**Screening crystals that contain thallium by their maximum zone-centre phonon frequency without LO shift**

Here we search 10 crystals that contain thallium for one with a maximum zone-centre phonon frequency without LO shift of 250.75 cm⁻¹, accepting a deviation of 8.00 cm⁻¹. The calculations, made one candidate at a time, use PBEsol in VASP. We start from earlier calculations, which provide the mean nearest-neighbour distance of each candidate. The following table summarizes them.

| candidate | structure | mean nearest-neighbour distance (Å) |
|---|---|---|
| Ca3TlN | Pm-3m | 2.6423 |
| KIn2TlC2 | P-6m2 | 2.5496 |
| GaTlSe2 | I4/mcm | 2.6303 |
| GaTlTe2 | I4/mcm | 2.8377 |
| Tl3AsS3 | R3m | 2.5857 |
| TlGeI2Br | Cm | 2.7625 |
| Y3TlP4 | Pm-3m | 2.8156 |
| Tl2BrCl | R-3m | 3.1966 |
| TlNi2S2 | I4/mmm | 2.4259 |
| Cs2Tl2BrCl5 | I4mm | 2.8727 |

Within crystals that contain thallium, earlier results show that the maximum zone-centre phonon frequency without LO shift is mostly lower when the mean nearest-neighbour distance is larger. This observation guides the choice that follows. A first calculation is made for Y3TlP4. The result is 281.13 cm⁻¹. The result lies above the target. We therefore turn to Cs2Tl2BrCl5, which has a larger mean nearest-neighbour distance of 2.8727 Å, and obtain 216.63 cm⁻¹. A straight line through the last two results places the target at a mean nearest-neighbour distance of about 2.8425 Å. Of the remaining candidates, GaTlTe2 comes nearest, with 2.8377 Å, and it gives 220.08 cm⁻¹. In summary, the search closes without a result. The results so far and the guiding rule point to a mean nearest-neighbour distance between 2.8156 Å and 2.8377 Å, but no untried candidate lies in that range. Across three runs, the closest value was 281.13 cm⁻¹, obtained for Y3TlP4.